The question was which of 8 crystals with the cubic perovskite structure has a transverse speed of sound of 3.346 km/s, within 0.050 km/s. I calculated the transverse speed of sound one candidate at a time with rev-vdW-DF2 in CP2K. Each candidate's mean atomic mass was known in advance:

```
candidate  mean atomic mass (u)
SrZrO3                       45
SrTaO3                       63
SrHfO3                       63
SrGeO3                       42
RbCdBr3                      88
BaGeO3                       52
CaGeO3                       32
SrSnO3                       51
```

For crystals with the cubic perovskite structure, previous results suggest that the mean atomic mass and the transverse speed of sound mostly move in opposite directions. Candidates with a higher mean atomic mass should therefore have a lower transverse speed of sound, and I chose on that basis. BaGeO3 came first and gave 4.008 km/s. The value was above the target. Going to a higher mean atomic mass meant SrTaO3, at 63 u, which gave 3.319 km/s. Since this is within the tolerance, this crystal is the answer, found after two runs.